## Selection of a crystal with a specified surface energy from films with (311) faces

The aim was to identify, among 15 films with (311) faces, a crystal whose surface energy equals 2.622 J/m² to within 0.080 J/m². Calculations at the PET-OMat-S level were run with UPET for one candidate at a time.

The candidates are listed below together with their mean nearest-neighbour distance, taken from earlier calculations.

| candidate | crystal structure | film | mean nearest-neighbour distance (Å) |
|---|---|---|---|
| Mg2Si(311) | antifluorite | 11.4 Å | 2.64 |
| GaFe3(311) | Cu3Au type | 4.3 Å | 2.43 |
| Co3Rh(311) | Cu3Au type | 6.5 Å | 2.40 |
| CoSi2(311) | fluorite | 6.4 Å | 2.30 |
| Fe3Pt(311) | Cu3Au type | 6.6 Å | 2.52 |
| Ni(311) | fcc | 9.5 Å | 2.42 |
| Mo(311) | bcc | 3.8 Å | 2.39 |
| Na2Te(311) | antifluorite | 8.7 Å | 2.95 |
| Be2B(311) | antifluorite | 11.0 Å | 1.92 |
| V(311) | bcc | 6.8 Å | 2.41 |
| Au(311) | fcc | 6.2 Å | 2.71 |
| Ni3Si(311) | Cu3Au type | 4.2 Å | 2.25 |
| MnNi3(311) | Cu3Au type | 4.2 Å | 2.36 |
| Mg2Ge(311) | antifluorite | 13.4 Å | 2.68 |
| NiAs2(311) | fluorite | 8.8 Å | 2.43 |

Earlier results for films with (311) faces show that those with a larger mean nearest-neighbour distance mostly have a lower surface energy. This is used to guide the choice of candidates. The first candidate was Fe3Pt(311), for which a surface energy of 2.212 J/m² was obtained. Since the last result was too low, a candidate with a smaller mean nearest-neighbour distance was taken. For Co3Rh(311) (2.40 Å), 2.327 J/m² was obtained. The value falls short of the target. Accordingly, CoSi2(311), whose mean nearest-neighbour distance is smaller at 2.30 Å, was calculated next and yielded 1.867 J/m². Contrary to the rule of thumb, the result for CoSi2(311) departed from the target. The mean nearest-neighbour distance alone is thus insufficient as a guide, and the search was continued. A result below the target was obtained, so Be2B(311) was selected, having a smaller mean nearest-neighbour distance of 1.92 Å. The calculation gave 2.652 J/m². The target of 2.622 J/m² is thus met within the tolerance, and the search is concluded after four runs.